Which of 9 films with (110) faces that contain gallium has a surface energy of 1.87 J/m², within 0.05 J/m²? Candidates were calculated one at a time with LDA in GPAW 26.7.0. Each candidate's mean nearest-neighbour distance, known from previous calculations, is shown in the table below.

\begin{tabular}{lrrr}
\hline
candidate & crystal structure & film & mean nearest-neighbour distance (Å) \\
\hline
MnCrGa2(110) & Heusler & 8.2 Å & 2.51 \\
Ga2S3(110) & Imm2 & 13.7 Å & 2.23 \\
AgGaS2(110) & I-42d & 4.0 Å & 2.27 \\
TiNbGa2(110) & Pmmm & 6.8 Å & 2.71 \\
LiMg2Ga(110) & Heusler & 6.9 Å & 2.82 \\
GaCuSe2(110) & I-42d & 7.8 Å & 2.33 \\
GaAs(110) & Pa-3 & 9.7 Å & 2.42 \\
GaP(110) & zinc blende & 11.5 Å & 2.34 \\
Ga2CoRu(110) & P4/mmm & 8.2 Å & 2.45 \\
\hline
\end{tabular}

For films with (110) faces that contain gallium, a larger mean nearest-neighbour distance had mostly gone with a higher surface energy in earlier results, and this was used to decide which candidate to try.

The search began with Ga2S3(110), which gave 0.59 J/m².

The value was below the target. A larger mean nearest-neighbour distance was needed, and TiNbGa2(110), at 2.71 Å, gave 1.86 J/m².

Its result matched 1.87 J/m² within the tolerance, which made it the crystal looked for.